Finding a crystal with a given band gap among crystals of space group Pm-3m that contain oxygen

We have 11 crystals of space group Pm-3m that contain oxygen and want the one with a band gap of 1.11 eV, allowing 0.10 eV. The band gap is calculated with r2SCAN in GPAW for one candidate at a time. The structures used here come from an earlier relaxation with PBEsol.

The following table gives the known mean atomic mass for each candidate.

| candidate | mean atomic mass (u) |
|---|---|
| Sr3ZnO4 | 49 |
| Cu3IO | 67 |
| Mg3NiO4 | 24 |
| Na3IO | 42 |
| Ag3IO | 93 |
| K3IO | 52 |
| Mg3ZnO4 | 25 |
| Ca3ZnO4 | 31 |
| MgZn3O4 | 36 |
| Li8SeO3 | 15 |
| Li8Se3O | 26 |

Among crystals of space group Pm-3m that contain oxygen, earlier results show the band gap mostly falling as the mean atomic mass rises: a higher mean atomic mass usually means a smaller band gap. This guides the search. Our first run is for Cu3IO, which gives 0.00 eV. The value is too low, so we choose Sr3ZnO4, which has a lower mean atomic mass of 49 u. The calculation gives 0.44 eV. From a linear estimate based on the last two runs, the target should lie at a mean atomic mass near 22 u. The closest candidate left is Mg3NiO4, with 24 u. Its result is 1.18 eV. This is within the tolerance, so this crystal is the one we were looking for.